### Finding the pressure that gives SiO2 (P6_222) a chosen density

Suppose we want the density of SiO2 (P6_222) to be 2.480 g/cm³, within 0.009 g/cm³. At which pressure does this happen? We find out through calculations with PET-MAD-S 1.6, run in UPET. Only 0, 2.5, 5 and 10 GPa are available as settings for the runs, and any answer must be chosen from among them.

Our first calculation, at 0 GPa, yields 2.433 g/cm³.
With a value that is too low, we can use what physics tells us to pick the next setting. In this case pressure raises the density, which points toward 2.5 GPa, and that setting gives 2.477 g/cm³.
The result lies within the tolerance, which means the search is finished. Reaching 2.480 g/cm³ took two runs.